### Target density of Al4NiPt3 (R3): scan over biaxial strain in the (0001) plane

The task was to find the biaxial strain in the (0001) plane at which the density of Al4NiPt3 (R3) reached 11.23 g/cm³, within 0.01 g/cm³. This was answered with calculations using PBEsol in the unnamed code. Only the settings -0.5, 0, +0.5 and +1 % were accessible to the calculations.

The search began with a run at +1 % and a result of 11.11 g/cm³. The value at that point was too low. Since stretching a crystal usually lowers its density, the next run used 0 %, which gave 11.23 g/cm³. With this result inside the tolerance, the search was complete after two runs.